The question here is at which thickness of a film with (100) faces the minimum direct gap of ZnGeN2 (Pna2_1) reaches 1.083 eV, within 0.008 eV, and we answer it with revPBE+D3(BJ) calculations in CP2K 2026.2. Before these calculations, all structures were relaxed with PBEsol. Because runs can only be done at 5.4, 8.2, 10.9 and 13.6 Å, the question has to be settled at one of these settings.

The first run, at 8.2 Å, gives 1.221 eV. This is too high, and a single run does not tell us which way to go, so a second run is made at 13.6 Å. It gives 1.088 eV. This lies within the tolerance of the target, so the search ends here, after two runs.